## Tuning the density of Cs4CdNi3F12 (R-3m) by biaxial strain in the (0001) plane

This memo reports a search for the biaxial strain in the (0001) plane at which Cs4CdNi3F12 (R-3m) has a density of 4.999 g/cm³, to within 0.010 g/cm³. All runs use r2SCAN in VASP. Runs are available only at 0, +1.2, +2.4 and +3.6 %.

At 0 %, the starting point, the result is 5.228 g/cm³.

Current result: too high. It is known that stretching a crystal usually lowers its density. That points to +1.2 %, which gives 5.148 g/cm³.

On a linear estimate the target lies at about +3.4 %. Running at the nearest available setting, +3.6 %, yields 4.994 g/cm³.

That is within tolerance of the target, so the search stops here.